## Setting the density of K3NaS2O8 (P-3m1) by pressure

Using VASP 6.6.1 at the PBEsol level, we searched for the pressure giving K3NaS2O8 (P-3m1) a density of 2.73 g/cm³, within 0.03 g/cm³. We can carry out calculations at 0, 2.5, 5, 7.5 and 10 GPa, and at no other settings.

Starting at 5 GPa, we obtain 3.03 g/cm³. The value so far is too high. Since pressure raises the density, the next run uses 2.5 GPa, which gives 2.89 g/cm³. Drawing a straight line through the last two results suggests about −0.4 GPa. The nearest setting we can use is 0 GPa, giving 2.72 g/cm³. This is close enough to 2.73 g/cm³, and the search ends after three runs.